We wanted to find the pressure at which the lattice parameter c of Zn3CdTe3Se (P3m1) came to 13.779 Å, within 0.020 Å, and answered this with Stillinger-Weber calculations in LAMMPS. Only 0, 1.5, 3 and 4.5 GPa were open to calculation, so the answer had to be chosen from among these values.

Starting at 0 GPa, we found 14.122 Å. At this stage the value was too high. It is known that pressure usually shortens the lattice parameters. The search therefore continued with 1.5 GPa, and the result was 14.002 Å. According to a straight line through the two latest points, the target lay near 4.3 GPa. A run at 4.5 GPa, as close to this as possible, gave 13.784 Å. This was within the tolerance of the target, and the search ended after three runs.